**Tuning the volume per atom of GeSnS2 (Cm) by biaxial strain in the (001) plane**

Using LDA in GPAW 26.7.0, we search for the biaxial strain in the (001) plane that gives GeSnS2 (Cm) a volume per atom of 20.661 Å³, within 0.040 Å³. Calculations were possible only at -0.75, 0, +0.75 and +1.5 %.

At 0 %, the first calculation gives 20.726 Å³.

The value so far is too high. Since stretching a crystal usually gives it more volume, the next setting should lie on the side that corrects this, so we try -0.75 %, which gives 20.551 Å³.

The results for -0.75 % and 0 %, two neighbouring settings, bracket the target of 20.661 Å³, but each lies outside the tolerance. The nearest is the one for 0 %, which gives 20.726 Å³. A straight line between the two results crosses the target at about -0.28 %.